Selecting from crystals of space group C2/m that contain nitrogen on the basis of effective hole mass

One at a time, 12 crystals of space group C2/m that contain nitrogen are calculated with PBEsol in VASP until one shows an effective hole mass of 0.36 mₑ, within 0.02 mₑ. The minimum direct gap of each candidate is known from earlier calculations and is listed below.

```
candidate   minimum direct gap (eV)
Sc6AlInN8                      0.49
Y3Ga2N5                        1.72
HfSiGe4N8                      0.98
Sc2Al2InN5                     1.94
Y3ScGa2N6                      1.21
YGaN2                          1.75
YSc3In2N6                      0.65
YSc3Al2N6                      0.39
CaMgC2N4                       4.19
Al3BN4                         3.14
Sc5B2N7                        0.91
Y6ScInN8                       0.67
```

Among crystals of space group C2/m that contain nitrogen, a larger minimum direct gap has mostly gone with a larger effective hole mass in earlier results, and this guides the search.

1. The search starts with Y3ScGa2N6, which gives 0.45 mₑ.
2. Too high a result calls for a smaller minimum direct gap, and YSc3In2N6, with 0.65 eV, gives 0.50 mₑ.
3. Here the rule of thumb fails: YSc3In2N6 moved the result away from the target, and the minimum direct gap is clearly not all that counts. The search proceeds. Next, because the value is too high, comes YSc3Al2N6, whose minimum direct gap of 0.39 eV is smaller. Its result is 0.35 mₑ.

The crystal thus meets the target within the tolerance, and the search ended.